Hunting for a particular mean nearest-neighbour distance among crystals that contain nickel

Here the search runs over 11 crystals that contain nickel: the aim is a mean nearest-neighbour distance of 2.0768 Å, within 0.0200 Å, and each candidate is calculated on its own with PBEsol in VASP 6.6.1. The mean atomic mass of each candidate is already known, and is listed below.

| candidate | structure | mean atomic mass (u) |
|---|---|---|
| Fe2Co5Ni2Si | P4/mmm | 55 |
| In2Ni3Cu | P-6m2 | 78 |
| Al2NiCu | P3m1 | 44 |
| La4Ni3O10 | I4/mmm | 52 |
| Ti4Ni3Ir | P4/mmm | 70 |
| Fe2NiB | Pnma | 45 |
| Ni2As | P-62m | 64 |
| CoNi3 | P6_3/mmc | 59 |
| ZnNiO2 | R-3m | 39 |
| CoNi2RuSi8 | R3m | 42 |
| Fe3CoNi4Pt4 | Pmm2 | 103 |

The choice is guided by what earlier results show for crystals that contain nickel: those with a higher mean atomic mass mostly also have a larger mean nearest-neighbour distance. The first candidate is Fe2NiB, with a mean nearest-neighbour distance of 2.0368 Å. That is too low, so the next candidate should have a higher mean atomic mass: La4Ni3O10, with 52 u. It gives 2.0647 Å. With that result, the search has found its crystal, after two runs.